Calculations with SevenNet-l3i5 in SevenNet determine the biaxial strain in the (001) plane that brings the density of Sr2RuO4 (I4/mmm) to 5.84 g/cm³ within 0.01 g/cm³. Runs are possible only at -2.4, -1.6, -0.8 and 0 %.

The first run, at 0 %, gives 5.73 g/cm³.
It is known that stretching a crystal usually lowers its density. With the value too low, this favours -0.8 %, which gives 5.78 g/cm³.
The last two runs, joined by a straight line, put the target near -1.76 %. At -1.6 %, the closest setting available: 5.83 g/cm³.
That matches 5.84 g/cm³ within tolerance, and the search stops here, after three runs.